Among 8 zinc vacancies, I searched for one with a defect formation energy of 5.301 eV, within 0.070 eV. The calculations used PET-OMat-S in UPET, one candidate per run.

I looked up the outward shift of the neighbours for each candidate in earlier calculations. The table below lists them.

| candidate | crystal structure | defect | mean outward shift of neighbours (Å) |
|---|---|---|---|
| Zn3Cd2Se2S3 | R3m | Zn vacancy (site 3 of 3), cell of 29 atoms | −0.065 |
| ZnO | wurtzite | Zn vacancy, cell of 35 atoms | 0.212 |
| ZnSiN2 | R3m | Zn vacancy, cell of 27 atoms | −0.020 |
| Zn5CdSe3S3 | P3m1 | Zn vacancy (site 3 of 5), cell of 35 atoms | 0.094 |
| ZnCdTe2 | R3m | Zn vacancy, cell of 27 atoms | −0.098 |
| MgZn4Te5 | R3m | Zn vacancy (site 3 of 4), cell of 29 atoms | −0.092 |
| Mg3Zn5S8 | Pm | Zn vacancy (site 5 of 5), cell of 31 atoms | 0.068 |
| Zn4CdTe4Se | R3m | Zn vacancy (site 1 of 4), cell of 29 atoms | −0.098 |

For zinc vacancies, earlier results link the two properties. Those with a larger outward shift of the neighbours mostly have a higher defect formation energy. I picked candidates on that basis.

The Zn vacancy in ZnSiN2 came first. Its defect formation energy is 3.443 eV.

That is too low. So the next candidate has a larger outward shift of the neighbours: the Zn vacancy in ZnO, at 0.212 Å. It gives 5.266 eV.

That matches the target of 5.301 eV. The search ends with this crystal, after two runs.